We want the pressure that brings the lattice parameter b of Ge4Te2SeS (C2/m) to 3.9907 Å. A deviation of up to 0.0040 Å is accepted. The runs use LDA, in CP2K 2026.2. We can only run the calculations at 0, 1, 2 and 3 GPa.

A first calculation at 0 GPa gives 4.0031 Å.

So far the value is too high. Since pressure usually shortens the lattice parameters, the search moves to 1 GPa. The result is 3.9838 Å. No setting meets the target. The settings 0 GPa and 1 GPa are neighbours, and 3.9907 Å falls between their results. Both miss the tolerance. The nearer is 1 GPa, with 3.9838 Å. Linear interpolation puts the target at roughly 0.6 GPa.